This page records a search among 11 crystals that contain indium for an effective hole mass of 0.770 mₑ (tolerance 0.100 mₑ). Each candidate was calculated individually with r2SCAN as implemented in VASP. All calculations start from structures relaxed with PBEsol. The table below gives, for each candidate, the minimum direct gap obtained in earlier calculations.

\begin{tabular}{lrr}
\hline
candidate & structure & minimum direct gap (eV) \\
\hline
Cs2InBiF6 & Fm-3m & 2.19 \\
Al5InN6 & P3m1 & 1.87 \\
GaIn3P4 & R3m & 0.94 \\
ScInN2 & I-42d & 2.77 \\
InPO4 & I4\_1/amd & 3.94 \\
AlInBN3 & P2\_1 & 2.99 \\
YSc2In2N5 & R3m & 2.15 \\
Al4GaIn3O12 & R3 & 3.38 \\
AlIn2AsP2 & Cm & 1.45 \\
ZnAlInO4 & R3m & 2.42 \\
Ca2YInSe5 & Cmc2\_1 & 1.87 \\
\hline
\end{tabular}

The selection is guided by earlier results for crystals that contain indium: in these, a larger minimum direct gap mostly goes with a larger effective hole mass.

The value obtained for ZnAlInO4, the starting candidate, is 2.202 mₑ. To lower the result, a candidate with a smaller minimum direct gap is needed. AlIn2AsP2, at 1.45 eV, gives 0.226 mₑ. To raise the result, a candidate with a larger minimum direct gap is needed. Al5InN6, at 1.87 eV, gives 0.809 mₑ. This is the crystal that was looked for, and the search concludes after three runs.